A target elastic constant C12 among crystals that contain lanthanum

Sought: a crystal among 11 crystals that contain lanthanum with an elastic constant C12 of 149.5 GPa, to within 5.0 GPa. Calculations use PET-OMAD-S in UPET, one candidate after another.

Earlier calculations supply the volume per atom for all candidates, which are listed here.

```json
[
  {"candidate": "LaCu", "structure": "CsCl type", "volume per atom (Å³)": 22.9},
  {"candidate": "LaScPb", "structure": "I4/mmm", "volume per atom (Å³)": 29.2},
  {"candidate": "LaSiGe", "structure": "P6_3/mmc", "volume per atom (Å³)": 22.0},
  {"candidate": "LaIn", "structure": "CsCl type", "volume per atom (Å³)": 29.3},
  {"candidate": "LaYRu6B4", "structure": "P6/mmm", "volume per atom (Å³)": 13.1},
  {"candidate": "LaMgAg2", "structure": "Heusler", "volume per atom (Å³)": 23.3},
  {"candidate": "LaMg2", "structure": "cubic Laves", "volume per atom (Å³)": 27.3},
  {"candidate": "LaAgPb2", "structure": "P4/nmm", "volume per atom (Å³)": 26.7},
  {"candidate": "La6MgAl", "structure": "P4/mmm", "volume per atom (Å³)": 30.5},
  {"candidate": "LaIr2", "structure": "cubic Laves", "volume per atom (Å³)": 18.7},
  {"candidate": "LaAg3Si2", "structure": "P6/mmm", "volume per atom (Å³)": 18.9}
]
```

Earlier results for crystals that contain lanthanum link volume per atom and elastic constant C12: where the volume per atom is larger, the elastic constant C12 is mostly lower. This rule guides the search.

1. Calculated first, La6MgAl gives an elastic constant C12 of 29.2 GPa.
2. That is too low, so a crystal with a smaller volume per atom comes next: LaIr2, with 18.7 Å³. It gives 146.9 GPa.

This crystal is the one that was looked for, so the search ends here.